# Which of the films that contain hafnium has the wanted electron affinity

The task here is to find, among 16 films that contain hafnium, a crystal whose electron affinity is 4.24 eV within 0.10 eV. Each candidate is calculated in turn with r2SCAN in VASP 6.6.1. The atomic positions and cell shapes had already been relaxed with PBEsol before the present calculations. For each candidate, the band gap is already known from earlier calculations, and we list it below.

```json
[
  {"candidate": "HfPtSn2Te8(110)", "crystal structure": "–", "film": "11 Å, Hf at the surface", "band gap (eV)": 0.39},
  {"candidate": "Hf2SeO3(001)", "crystal structure": "–", "film": "10 Å, Se at the surface", "band gap (eV)": 2.57},
  {"candidate": "Hf5S2O8(100)", "crystal structure": "–", "film": "12 Å, S at the surface", "band gap (eV)": 1.87},
  {"candidate": "Hf5Se2O8(100)", "crystal structure": "–", "film": "12 Å, Se at the surface", "band gap (eV)": 0.62},
  {"candidate": "HfTiO4(100)", "crystal structure": "Pmma", "film": "7.8 Å", "band gap (eV)": 2.80},
  {"candidate": "Hf3S2O4(100)", "crystal structure": "–", "film": "8 Å, S at the surface", "band gap (eV)": 1.93},
  {"candidate": "Hf3Se2O4(100)", "crystal structure": "–", "film": "8 Å, Se at the surface", "band gap (eV)": 1.16},
  {"candidate": "La2MgHfSeO5(11-20)", "crystal structure": "–", "film": "11 Å, Se at the surface", "band gap (eV)": 3.11},
  {"candidate": "Zr4HfO10(101)", "crystal structure": "I4/m", "film": "8.5 Å", "band gap (eV)": 4.43},
  {"candidate": "MgHfTiO5(100)", "crystal structure": "C2/m", "film": "10.0 Å", "band gap (eV)": 2.97},
  {"candidate": "La2MgHfO6(11-20)", "crystal structure": "–", "film": "11 Å, O at the surface", "band gap (eV)": 4.32},
  {"candidate": "HfPt2TeSe5(010)", "crystal structure": "Cm", "film": "3.8 Å", "band gap (eV)": 0.62},
  {"candidate": "ZrHfSeO3(010)", "crystal structure": "–", "film": "10 Å, Se at the surface", "band gap (eV)": 2.23},
  {"candidate": "HfSiO4(110)", "crystal structure": "I4_1/amd", "film": "9.3 Å", "band gap (eV)": 5.08},
  {"candidate": "Hf2Ti2SO7(100)", "crystal structure": "–", "film": "8 Å, S at the surface", "band gap (eV)": 3.28},
  {"candidate": "ZrHfO4(100)", "crystal structure": "Pmmn", "film": "3.6 Å", "band gap (eV)": 4.15}
]
```

To guide the choice, we rely on earlier results for films that contain hafnium: in these, a larger band gap is mostly found together with a smaller electron affinity.

Starting with Hf5S2O8(100), we obtain an electron affinity of 4.94 eV.

This is too high, so the next candidate should have a larger band gap. We take HfTiO4(100), with a band gap of 2.80 eV, and obtain 4.27 eV.

Since the result falls within the tolerance, the search ends with this crystal.